Crystals that contain bromine with a given maximum zone-centre phonon frequency without LO shift

Target: a maximum zone-centre phonon frequency without LO shift of 218.07 cm⁻¹ (within 20.00 cm⁻¹) among 13 crystals that contain bromine. Candidates are calculated one at a time with optB88-vdW using SIESTA.

The following values of volume per atom come from earlier calculations on the candidates.

```
candidate         structure  volume per atom (Å³)
InCuBr4                C2/m                  27.8
Y3C2Br                P-3m1                  19.6
TaSbBr8                P2/m                  31.3
Cd2AsBr                 R3m                  30.8
TlBr              CsCl type                  32.2
NaInBr4                P3m1                  29.1
InBr              CsCl type                  31.8
CuBr                 P4/nmm                  22.2
Ca2H2BrCl              P4mm                  17.9
BaBrF                P4/nmm                  25.7
NaYAsBr              P4/mmm                  25.3
RbHgBr3    cubic perovskite                  34.8
TaBiBr8                P2/m                  31.8
```

Earlier results for crystals that contain bromine show that those with a larger volume per atom mostly have a lower maximum zone-centre phonon frequency without LO shift. This trend guides the choice of candidates, and it applies only to crystals that contain bromine.

1. The first candidate is Y3C2Br, with a maximum zone-centre phonon frequency without LO shift of 533.55 cm⁻¹.
2. The next candidate, BaBrF, has a larger volume per atom of 25.7 Å³ and gives 263.06 cm⁻¹.
3. Drawing a straight line through the last two results gives a volume per atom near 26.7 Å³. InCuBr4, with 27.8 Å³, is the closest left and gives 198.81 cm⁻¹.

This crystal is the one sought, and the search ends after three runs.